Determination of the biaxial strain in the (100) plane that gives RbK5S6 (Amm2) a prescribed minimum direct gap

This entry determines the biaxial strain in the (100) plane at which RbK5S6 (Amm2) attains a minimum direct gap of 1.355 eV, within a tolerance of 0.010 eV. The calculations use LDA and were run in GPAW. All structures used here were first relaxed with PBE. The available settings are restricted to -4.5, -3, -1.5 and 0 %, and no intermediate values can be computed.

At −3 %, the starting point, the result is 1.394 eV. This is too high. Since a single run does not show in which direction to proceed, a second run is made at −1.5 %. It gives 1.464 eV. A straight line through the last two runs reaches the target at about −3.8 %. The nearest available setting is −4.5 %, which gives 1.319 eV. Although the target of 1.355 eV is enclosed by the results for −4.5 % and −3 %, two neighbouring settings, both miss the tolerance. The best available setting is therefore −4.5 %, with 1.319 eV. By linear interpolation, the target would be reached at about −3.8 %.